## Searching among crystals of space group I-4 for a target volume per atom

Using PET-MAD-S 1.6 in UPET 0.3.1, we compute the volume per atom of 11 crystals of space group I-4 one by one until a candidate reaches 23.531 Å³ within 0.700 Å³.

The following table gives the known mean atomic mass of each candidate.

| candidate | mean atomic mass (u) |
|---|---|
| La4MgHgSe8 | 100.88 |
| HfGe5N8 | 46.69 |
| HfGe2SnO8 | 47.54 |
| ZnIn2Te4 | 115.06 |
| ZnCdCl4 | 53.27 |
| Ag2HgGeS4 | 77.15 |
| BaCaW2O8 | 56.09 |
| CdCu2GeS4 | 55.05 |
| SiSnPb2P4 | 85.64 |
| Si4PbC5 | 37.96 |
| Al4As3PO16 | 25.82 |

In earlier results for crystals of space group I-4, crystals with a higher mean atomic mass mostly show a larger volume per atom. The search relies on this trend.

Our first calculation, for BaCaW2O8, gives 14.903 Å³. A higher mean atomic mass should raise the result, so we calculate SiSnPb2P4, with 85.64 u, and find 25.346 Å³. A straight line through the last two results puts the target at a mean atomic mass of about 80.50 u. Of the remaining candidates, Ag2HgGeS4 comes closest (77.15 u) and gives 23.263 Å³. This makes it the crystal sought, and the search stops here.